# Control of band gap in ZrHf2Se5S (P3m1) by biaxial strain in the (0001) plane

Problem: determine the biaxial strain in the (0001) plane that gives ZrHf2Se5S (P3m1) a band gap of 0.352 eV ± 0.010 eV. Method: PBE+D3(BJ), as run in the unnamed plane-wave code. The setting can take only the values -1.6, 0, +0.8 and +1.6 %, and each run uses one of these.

At 0 %, the starting point, the result is 0.228 eV.

With the value below the target and no trend yet known, the next run is at +1.6 %. It yields 0.349 eV. This agrees with the target of 0.352 eV to within the tolerance, which ends the search after two runs.